Question: which of these 12 crystals of space group P6_3/mmc reaches a volume per atom of 11.48 Å³, within 0.40 Å³? We answer it with PBE in VASP, one candidate per run.

Each candidate has a known mean atomic mass. You find it in the following table.

| candidate | mean atomic mass (u) |
|---|---|
| TiO3 | 24.0 |
| Si3C | 24.1 |
| ZrTa3 | 158.5 |
| Ce2CoH | 85.0 |
| Cr2AlC | 35.7 |
| Mo3Si | 79.0 |
| Hf3C | 136.9 |
| Cd3Mo | 108.3 |
| ZrV3 | 61.0 |
| AlNi4 | 52.4 |
| W3Cl | 146.7 |
| TmAuB3 | 79.7 |

We use a trend from earlier results. In crystals of space group P6_3/mmc, a higher mean atomic mass usually comes with a larger volume per atom.

The search begins with TmAuB3, which gives 12.12 Å³.

The result is too high. Next comes a crystal with a lower mean atomic mass. We take Mo3Si (79.0 u) and get 15.03 Å³.

For Mo3Si, the value went the wrong way. The rule of thumb does not hold here. The mean atomic mass is not the only factor. The search goes on. Since the result is too high, we chose Cr2AlC, whose mean atomic mass is lower at 35.7 u, and obtained 11.09 Å³.

This matches the target of 11.48 Å³. The search ends here.